Target: an effective hole mass of 0.673 mₑ, within 0.080 mₑ, among 10 crystals of space group R3. Each candidate is calculated in turn with PBEsol in the unnamed plane-wave code. Earlier calculations give the minimum direct gap for every candidate, as listed below.

```
candidate      minimum direct gap (eV)
Mg6Se5S                           2.59
NaLiTaNbO6                        3.22
Ga5InN6                           1.34
Li4TaNb2BiO12                     2.11
AlGa5As6                          0.58
AlGa2InO6                         2.73
AlGa2InS6                         1.14
AlGaIn2S6                         1.14
Cu6Hg3As4S12                      0.36
Li7NbO6                           4.06
```

For crystals of space group R3, earlier results link a larger minimum direct gap to a larger effective hole mass in most cases. The choice of candidates follows that trend.

Run 1: NaLiTaNbO6, with 2.307 mₑ. Too high. Moving to a smaller minimum direct gap, the next candidate is AlGa2InS6 (1.14 eV), which gives 0.614 mₑ. That matches the target of 0.673 mₑ, and the search ends after two runs.